At which strain along [001] under uniaxial stress does the volume per atom of AgBiO2 (C2/m) reach 17.96 Å³, within 0.02 Å³? PBEsol calculations in VASP answer this. Only the settings -1.2, 0, +1.2 and +2.4 % can be computed.

At -1.2 %, the first run yields 17.86 Å³. So far the result is too low. Because stretching a crystal usually gives it more volume, the search moves to 0 %. The result there is 17.95 Å³. The value falls within the tolerance, and no further runs are needed.